Screening crystals of space group Cc for a given mean nearest-neighbour distance

Among 11 crystals of space group Cc, we look for one whose mean nearest-neighbour distance is 2.930 Å, to within 0.040 Å. Each candidate is calculated separately with MACE-MPA-0, using MACE 0.3.16. The table below lists the mean atomic mass of each candidate, which is already known.

```
candidate  mean atomic mass (u)
GeO2                      34.88
TiSiO4                    23.32
SiO2                      20.03
Ca2MgTe3                  81.21
Cu2SnTe3                 104.77
Mg2SiSnO6                 29.14
CO2                       14.67
ZrSi2N4                   29.06
GaCuAsCl                  60.91
SnO2                      50.24
SiGeO4                    27.45
```

Earlier results for crystals of space group Cc show that those with a higher mean atomic mass mostly have a larger mean nearest-neighbour distance. We use this to guide the choice of candidates.

Our starting candidate is TiSiO4. Its mean nearest-neighbour distance turns out to be 1.662 Å. This is too low, so we turn to a crystal with a higher mean atomic mass: Ca2MgTe3, whose mean atomic mass is 81.21 u. It gives 2.909 Å. This is close enough to the target, so we have found the crystal in question.